This entry searches for the pressure at which the mean nearest-neighbour distance of Cd (hcp) is 2.9332 Å, allowing 0.0020 Å. r2SCAN calculations in VASP supply the values. The calculations can be set up at 0, 1, 2 and 3 GPa, and at no other settings.

The run at 0 GPa comes out at 2.9634 Å. So far the result is too high. It is known that pressure usually brings the atoms closer together. That points to 1 GPa as the next setting, and it gives 2.9517 Å.

A straight line through the last two runs reaches the target at about 2.6 GPa. The nearest available setting is 3 GPa, which gives 2.9326 Å. That is close enough to the target of 2.9332 Å, and the search stops after three runs.